### Strain along [001] under uniaxial stress as a handle on the transverse strain of Cs2SnI6 (Fm-3m)

Here's a search for the strain along [001] under uniaxial stress at which Cs2SnI6 (Fm-3m) has a transverse strain of -0.5 % (tolerance 0.1 %). All runs are PET-OMAD-S, done in UPET 0.3.1. Keep in mind that runs are only possible at -2, -1, +1 and +2 %, so the answer has to be one of those settings.

I started at -1 % and got 0.4 %.
The value so far is too high. Since a crystal that is stretched in one direction usually shrinks across it, the next setting to try is +2 %, which gave -0.6 %.
That sits within the tolerance of the target, so no further runs are needed. Total: two runs.